**A search over the biaxial strain in the (001) plane for a target elastic constant C13 of SiGe2C (P-4m2)**

Calculations with PBEsol in Quantum ESPRESSO are used to find a biaxial strain in the (001) plane for SiGe2C (P-4m2). At that setting, the elastic constant C13 should equal 61.8 GPa within 1.0 GPa. Runs are possible at -3, -1.5, 0, +1.5 and +3 %, and at no other setting.

The first setting is 0 %. It gives 70.8 GPa. The value is above the target. The direction to move is not yet known, so we try -1.5 %. The result is 76.9 GPa.

The last step went the wrong way. The next run is at +1.5 %, on the other side. It gives 66.0 GPa. Drawing a straight line through the last two points, we expect the target near +2.7 %. The run at +3 %, the nearest setting, gives 61.8 GPa. That value falls within the tolerance, and the search stops here.